Ta2O5 (C2/c): the pressure that gives a lattice parameter b of 4.86 Å within 0.01 Å is sought. Each run uses PET-OMat-S in UPET. The grid of settings is fixed at 0, 2, 4 and 6 GPa, so every run has to use one of these.

Starting at 6 GPa: 4.84 Å. Current result: too low. Because pressure usually shortens the lattice parameters, 4 GPa is the setting to try next. The run gives 4.86 Å. Close enough to the target of 4.86 Å. Search finished.